Screening crystals of space group P-43m that contain phosphorus for a chosen elastic constant C44

The task is to find, among 10 crystals of space group P-43m that contain phosphorus, a crystal with an elastic constant C44 of 80 GPa, give or take 4 GPa. We compute the candidates one by one with r2SCAN in VASP 6.6.1. Earlier calculations give the formation energy of each candidate. They are listed below.

| candidate | formation energy (eV/atom) |
|---|---|
| Al4PN3 | −1.14 |
| In4Sb3P | −0.24 |
| Ga4As3P | −0.47 |
| B4PN3 | −0.63 |
| Ga4PN3 | −0.42 |
| Cu3PSe4 | −0.18 |
| In4AsP3 | −0.37 |
| Al4AsP3 | −0.71 |
| In4PN3 | −0.05 |
| Al4Sb3P | −0.33 |

In crystals of space group P-43m that contain phosphorus, a lower elastic constant C44 mostly goes with a higher formation energy, according to earlier results. This guides the search.

First candidate: In4AsP3, with 44 GPa.

Too low. Next is Ga4As3P, whose formation energy is lower, at −0.47 eV/atom. The result is 62 GPa.

From the last two results, a straight line gives about −0.57 eV/atom for the formation energy. We take B4PN3 (−0.63 eV/atom) and get 312 GPa.

Across three runs, the search did not reach its goal. The data and the guiding rule place the wanted formation energy between −0.63 eV/atom and −0.47 eV/atom. There is no untried candidate in that interval. The nearest value was 62 GPa, for Ga4As3P.